Using LDA in SIESTA 5.4.2, we look for the biaxial strain in the (001) plane at which NaCl (rock salt) reaches a band gap of 5.104 eV, allowing a deviation of 0.010 eV. We cannot choose the setting freely, because runs are possible only at -1.5, -0.75, 0, +0.75 and +1.5 %.

At 0 %, the starting point, the result is 5.163 eV.
That is too high, and a single run does not show which way to move, so a second run follows at +1.5 %. It gives 5.050 eV.
A linear estimate based on the last two runs places the target at roughly +0.78 %. At +0.75 %, the closest setting we can use, the result is 5.106 eV.
Since this lies within the tolerance, no further runs are needed. In total the search took three runs.